The goal is a minimum direct gap of 2.83 eV for Al2GaInO6 (R3), within 0.03 eV. We look for the biaxial strain in the (0001) plane that gives it. The runs use WC in SIESTA. The geometries were fixed in advance. They had been relaxed with PBE. Nothing between the listed points is computed. The available settings are -1.2, 0, +1.2 and +2.4 %.

First try: 0 %. That gives 3.04 eV. That is too high. One run does not tell us which way to go, so we try -1.2 %. It gives 3.15 eV. Use the last two points for a linear estimate. That gives about +2.3 %. The available setting nearest to it is +2.4 %, with 2.61 eV. Draw a straight line through the last two runs. It hits the target at about +0.9 %. The nearest setting we can use is +1.2 %, and it gives 2.85 eV. This meets the target 2.83 eV within the tolerance. No more runs are needed.